The target is a minimum direct gap of 1.419 eV for PbTiO3 (cubic perovskite), within 0.004 eV. I varied the pressure and calculated each setting with PBEsol in CP2K. At the moment the only settings I can compute are 0, 2.5, 5, 7.5 and 10 GPa.

The first run, at 7.5 GPa, gives 1.380 eV. The value is below the target. With a single run the direction is unclear, so I tried 2.5 GPa. That gives 1.421 eV. That is within the tolerance, so the search stops here.